Task: among 15 crystals of space group I4_1/amd, locate one whose minimum direct gap lies within 0.2 eV of 4.6 eV. Each candidate gets its own HSE06 calculation in VASP 6.6.1. We take structures that were relaxed beforehand with r2SCAN, not with the method of these calculations. For guidance we list the known mean atomic mass of each candidate:

```
candidate,mean atomic mass (u)
InPO4,35.0
ScPO4,23.3
LiTlO2,60.8
ZrS2,51.8
LiGaO2,27.2
LuInN2,79.5
HfSiO4,45.1
BaCu2O2,59.3
HfO2,70.2
BSbO4,32.8
LaVO4,42.3
Cu2PbO2,73.3
LiInO2,38.4
LiAlO2,16.5
CdFe2O4,41.2
```

Within crystals of space group I4_1/amd, earlier results show that a higher mean atomic mass mostly means a smaller minimum direct gap. The search relies on this rule for these crystals only.

LiTlO2 goes first, with a minimum direct gap of 2.5 eV.

Below target, so a lower mean atomic mass is next: LaVO4 (42.3 u) gives 4.6 eV.

This is the crystal we want, and the search ends.